We sought the strain along [001] under uniaxial stress at which HfPbO3 (P4mm) had a density of 10.21 g/cm³, within 0.01 g/cm³, and answered the question with PBEsol in VASP. Calculations could be performed at -1.6, -0.8, 0, +0.8 and +1.6 %, and at these settings alone.

Starting at 0 %, the calculation gave 10.28 g/cm³.

Because stretching a crystal usually lowers its density, and the value up to this point was too high, +1.6 % was taken as the next setting. It yielded 10.21 g/cm³. This result met the target of 10.21 g/cm³ within the tolerance, which ended the search after two runs.